The transverse strain of MgO (rock salt) should come to 0.21 % (tolerance 0.03 %). The strain along [110] under uniaxial stress is varied, and each setting is calculated with PBE+D3(BJ) in Quantum ESPRESSO. We can set up runs at -1.5, -0.75, +0.75 and +1.5 % and at no other setting.

The first setting tried is +0.75 %, which gives −0.13 %. A crystal that is stretched in one direction usually shrinks across it. With the value too low, that points to −1.5 % as the next setting. Result: 0.26 %.

Between −1.5 % and +0.75 % the value must cross the target. At −0.75 % the result is 0.13 %. Search ends without a match. −1.5 % and −0.75 % are adjacent settings, and 0.21 % falls between their results. Neither is within the tolerance. The nearer one is −1.5 %, with 0.26 %. Linear interpolation puts the target at about −1.21 %.